## Finding the pressure that gives NbRu3O8 (Cmmm) a chosen lattice parameter c

At which pressure does the lattice parameter c of NbRu3O8 (Cmmm) equal 5.545 Å, within 0.003 Å? Calculations with GFN1-xTB in tblite settle it. The search is limited to 0, 2, 4 and 6 GPa. Runs cannot be made at any other setting.

At 0 GPa, the first calculation gives 5.567 Å. The value so far is too high. It is known that pressure usually shortens the lattice parameters. The next setting is therefore 2 GPa. It gives 5.544 Å. The target is met. The search ends here, after two runs. Exactly 5.545 Å would lie at about 1.91 GPa. This follows from interpolation between the runs.